Here the search runs over 11 crystals that contain germanium, seeking a minimum direct gap of 6.0 eV within 0.2 eV. We compute one candidate at a time, with HSE06 in VASP. Structural relaxation was carried out earlier with PBE and not repeated for these calculations.

As a guide, the following table lists the mean atomic mass of each candidate, which is known beforehand.

| candidate | mean atomic mass (u) |
|---|---|
| Ti3GeO8 (Cmmm) | 29 |
| Ge2PbSe3 (P-3m1) | 98 |
| TiGeO3 (P4mm) | 34 |
| SiGeO4 (Cc) | 27 |
| Sc2Ge2Te5 (Cm) | 97 |
| ZrHf2GeO8 (P-4m2) | 54 |
| TiGe (zinc blende) | 60 |
| TiGe2SnO6 (P4/mmm) | 41 |
| SiGeSn2O8 (Cmmm) | 39 |
| ScNbGe2O6 (Amm2) | 38 |
| SiGeSnO6 (P2) | 35 |

For crystals that contain germanium, previous results suggest that the minimum direct gap is mostly smaller where the mean atomic mass is higher. The choice is guided by this.

We start with TiGe2SnO6, whose minimum direct gap comes out as 3.1 eV. The value is below the target, so we turn to a crystal with a lower mean atomic mass. For SiGeO4, at 27 u, the result is 6.1 eV. This result is within the tolerance of the target value, so the search stops, having needed two runs.